## Selecting from crystals that contain tungsten by maximum zone-centre phonon frequency without LO shift

Of 11 crystals that contain tungsten, the aim was to identify one with a maximum zone-centre phonon frequency without LO shift of 895 cm⁻¹, to within 20 cm⁻¹. The maximum zone-centre phonon frequency without LO shift was obtained with PET-OMat-S in UPET, candidate by candidate. The mean atomic mass of each candidate was already known and is listed in the following table.

\begin{tabular}{lr}
\hline
candidate & mean atomic mass (u) \\
\hline
ZrMn2WO8 (Amm2) & 42.7 \\
NbNiWSi6 (I4mm) & 56.0 \\
TiRh2W (P4/mmm) & 109.4 \\
Ti2WSiC4 (P3m1) & 44.5 \\
ScVW (Imma) & 93.2 \\
W3Mo5 (Cmm2) & 128.9 \\
Cu2PtWO6 (R-3) & 60.2 \\
Fe2WMoO8 (P2) & 43.3 \\
TaAl6W (P-6m2) & 65.8 \\
Ta3WMo3 (R3m) & 144.9 \\
CdW6PbSe6 (P-6) & 135.5 \\
\hline
\end{tabular}

For crystals that contain tungsten, a higher mean atomic mass had mostly coincided with a lower maximum zone-centre phonon frequency without LO shift in earlier results, so candidates were selected with this in mind.

The calculation for Ta3WMo3, the first candidate, gave 234 cm⁻¹. This was too low, so a crystal with a lower mean atomic mass was tried next: Fe2WMoO8, with a mean atomic mass of 43.3 u. It gave 838 cm⁻¹. The result was too low. A candidate with a lower mean atomic mass was therefore chosen, ZrMn2WO8 at 42.7 u, and it gave 891 cm⁻¹. This crystal met the target within the tolerance, which concluded the search after three runs.